Calculations with PBE+D3(BJ), run in GPAW 26.7.0, are used to find the biaxial strain in the (0001) plane that brings the band gap of ZrHf2Se2S4 (P3m1) to 0.357 eV, allowing 0.010 eV either way. The choice is limited, as the calculations can be carried out only at -1, -0.5, 0, +0.5 and +1 %.

Starting at -1 %, we obtain 0.275 eV. The search began at an extreme setting, and the result came out too low. That leaves settings on one side only. Trying -0.5 % next gives 0.352 eV. This falls within the tolerance of the target, and the search ends after two runs.